This search varies the biaxial strain in the (0001) plane for Y2Sc2GaN5 (R3m). The target minimum direct gap is 1.27 eV, within 0.02 eV. Each run is a calculation with MS2 in VASP. The crystal structures were relaxed beforehand with PBEsol, a different method. Only the settings -3, -2, -1 and 0 % can be computed.

Run 1 is at 0 %. It gives 1.46 eV. The value from the first run is too high. That run used an extreme setting, so only one direction is left. We take -1 % next. The result is 1.37 eV.

Drawing a straight line through the last two results points to about -2.1 %. The next run is at -2 %, the nearest possible. It gives 1.27 eV. This matches 1.27 eV within the tolerance. The search stops after three runs.